This section seeks the pressure at which W (bcc) attains a volume per atom of 14.74 Å³, to within 0.04 Å³, using EAM as implemented in LAMMPS 22 Jul 2025. Calculations are available only at 0, 5, 10 and 20 GPa, so the answer can be given only in terms of these settings.

At 0 GPa, the initial run produces 15.48 Å³. The value obtained so far is too high, and since pressure lowers the volume per atom, the next run was placed at 10 GPa, which gave 15.02 Å³. A linear estimate from the two latest runs gives about 16.1 GPa for the target, and the nearest available setting, 20 GPa, produces 14.74 Å³. No further calculation is required, as this result already lies within the tolerance.